## Search over uniaxial strain along z for a target energy above the undeformed crystal in KTaO3 (cubic perovskite)

The aim here is to find the uniaxial strain along z at which KTaO3 (cubic perovskite) has an energy above the undeformed crystal of 12 meV/atom, within 1 meV/atom. The energy above the undeformed crystal was calculated with LDA in the unnamed plane-wave code. Only the settings -3, -2.4, -1.8, -1.2 and -0.6 % are accessible in these calculations.

Starting at -0.6 %, we obtain 1 meV/atom.

At this point the value is too low. It is known that the energy rises as the crystal is deformed further. Following this, we chose -1.8 %, which gives 7 meV/atom.

The last step helped but was not large enough. A run further on, at -2.4 %, gives 12 meV/atom.

This meets the target of 12 meV/atom: the run at -2.4 % gives 12 meV/atom. The search needed three runs.